Using HSE03 in the unnamed plane-wave code, I searched for the biaxial strain in the (001) plane that brings the minimum direct gap of MgO (rock salt) to 6.075 eV, within 0.020 eV. The structures used here had already been relaxed with PBE. The settings are limited to -0.8, 0, +0.8 and +1.6 %, so any run has to use one of them.

At 0 %, the first run gave 5.977 eV. The result lies below the target, but one run says nothing about the direction, so I added a run at +1.6 %. That gave 5.729 eV. The last two runs put the target at about -0.63 % on a straight line. At -0.8 %, the nearest available setting, I got 6.061 eV. Since this lies within the tolerance, no further runs were needed. The search took three runs in total.